Selection of a crystal by density among crystals that contain palladium

This section searches 10 crystals that contain palladium for a density of 14.5 g/cm³, within 0.1 g/cm³. Calculations are done individually with VASP, using PBEsol.

The mean atomic mass of each candidate is already known and is listed below.

```
candidate    structure  mean atomic mass (u)
TiPd5            F-43m                 96.66
Fe2Ni2Pd3Pt       Pmm2                 92.93
NiPd2RuGe2       P-6m2                 86.31
Pd3Pt            P-6m2                128.59
CoPd                Pm                 82.68
Fe2CoPd           P4mm                 69.26
PdIrSi2         P2_1/m                 88.70
Sc2V2CuPd       P4/mmm                 60.29
Fe2PdPt           P3m1                103.30
Pd5Pt3Si7Ge         Pm                 86.66
```

Earlier results show that densities of crystals that contain palladium mostly rise with their mean atomic masses. The choice of candidates follows this.

1. Sc2V2CuPd is calculated first and gives 6.3 g/cm³.
2. Too low. Moving to a higher mean atomic mass, the next run is Pd3Pt (mean atomic mass 128.59 u), with a result of 14.5 g/cm³.

With this result the target of 14.5 g/cm³ is met. This is the crystal sought.